Which of 11 films with (11-20) faces has an ionisation energy of 6.6 eV, within 0.1 eV? We calculate the ionisation energy one candidate at a time with LDA in Quantum ESPRESSO. All calculations start from structures relaxed earlier with r2SCAN.

The table below lists the band gap for every candidate, taken from earlier calculations.

| candidate | crystal structure | film | band gap (eV) |
|---|---|---|---|
| Al3Ga2As5(11-20) | R3m | 8.0 Å | 1.051 |
| HgPbS2(11-20) | R3m | 8.2 Å | 1.260 |
| ZnHgTeSe(11-20) | R3m | 6.5 Å | 0.873 |
| Si3Sn(11-20) | P3m1 | 8.0 Å, H-capped | 1.399 |
| KBrO3(11-20) | R3m | 17.8 Å | 3.893 |
| InAlN2(11-20) | R3m | 9.9 Å | 0.853 |
| MgScGaO4(11-20) | R3m | 4.9 Å | 2.983 |
| Mg3Se2S(11-20) | P3m1 | 4.1 Å | 2.697 |
| Zn2BeS3(11-20) | P3m1 | 3.7 Å | 3.292 |
| Si6GeC(11-20) | R3m | 3.7 Å | 0.551 |
| SiSn(11-20) | wurtzite | 8.5 Å, H-capped | 1.403 |

For films with (11-20) faces, earlier results suggest a simple guide: a larger band gap usually comes with a higher ionisation energy.

We start with Si6GeC(11-20), whose ionisation energy comes out as 5.2 eV.

The value falls short, so we look for a larger band gap. MgScGaO4(11-20) has 2.983 eV and gives 5.9 eV.

With the result below the target, the next choice is KBrO3(11-20), which has a larger band gap of 3.893 eV. Its result is 6.7 eV.

That matches the target of 6.6 eV, so this is the crystal we were looking for, found after three runs.